Using SCAN in VASP 6.6.1, we look for the biaxial strain in the (100) plane that brings the minimum direct gap of HfSn3O8 (Cmmm) to 2.679 eV, within 0.020 eV. For the structure relaxation, PBEsol was used, which is not the method behind the values shown here. The runs can only be made at the following settings: -2.25, -1.5, -0.75 and 0 %.

The first run, at 0 %, gives 2.440 eV. The first run used a setting at one end of the range, and its value came out too low. Only settings on one side remain, so the next run uses -1.5 %. It gives 2.689 eV. This meets the tolerance, and the search finishes.